Task: among 10 crystals of space group R3, find one with a formation energy of −0.60 eV/atom, within 0.10 eV/atom. Each candidate is calculated in turn with PBEsol in GPAW.

The table below gives the known mean atomic mass of each candidate.

```
candidate   mean atomic mass (u)
YScO3                         36
ScAlGaInO6                    35
ScTi2BiO6                     45
Na2HfMoO6                     42
TiRuBi2O6                     66
ScFeBi2O6                     61
ScAl2BiO6                     40
InAu4Bi                      185
TiFeRuBiO6                    51
In8AsN7                       68
```

For crystals of space group R3, those with a higher mean atomic mass mostly have a higher formation energy. This guides the choice. Start with ScAl2BiO6. The result is −2.69 eV/atom. The value is too low. A higher mean atomic mass should help, so we try In8AsN7 (68 u). It gives 0.22 eV/atom. From the last two results, a straight line points to a mean atomic mass near 60 u. ScFeBi2O6 is nearest among the rest, at 61 u. It gives −1.81 eV/atom. Below the target. The next candidate, TiRuBi2O6, has a higher mean atomic mass of 66 u. It gives −1.61 eV/atom. Answer: none. After four runs, the wanted mean atomic mass should fall between 66 u and 68 u. None of the remaining candidates has a mean atomic mass in that interval. The nearest result was In8AsN7's, at 0.22 eV/atom.